Here the goal is a volume per atom of 11.337 Å³, to within 0.700 Å³, among 12 crystals that contain tin. I did the calculations one by one with r2SCAN in VASP.

For each candidate I already had the mean atomic mass, shown in this table.

| candidate | structure | mean atomic mass (u) |
|---|---|---|
| AgSn2As2 | R-3m | 99.0 |
| SnSiO4 | I4_1md | 35.1 |
| ZnCuSn2O6 | R3 | 46.2 |
| Cu3Sn4O12 | Im-3 | 45.1 |
| Ru3SnC | Pm-3m | 86.8 |
| TaSnPb2O6 | P4/mmm | 81.0 |
| SiGeSn2O8 | Pmmm | 38.8 |
| InSn | P3m1 | 116.8 |
| SiSn5 | P3m1 | 103.6 |
| ZnSnP2 | I-42d | 61.5 |
| Zn3Sn3As4 | P-42m | 85.2 |
| SrSnS3 | P6_3mc | 60.5 |

For crystals that contain tin, earlier results show that those with a higher mean atomic mass mostly have a larger volume per atom, so I used that to guide the choice.

I began with SnSiO4. Its volume per atom comes out at 9.978 Å³. That is too low. The next candidate has a higher mean atomic mass. It is Cu3Sn4O12, at 45.1 u, and it gives 11.549 Å³. This is the one, and the search ends here.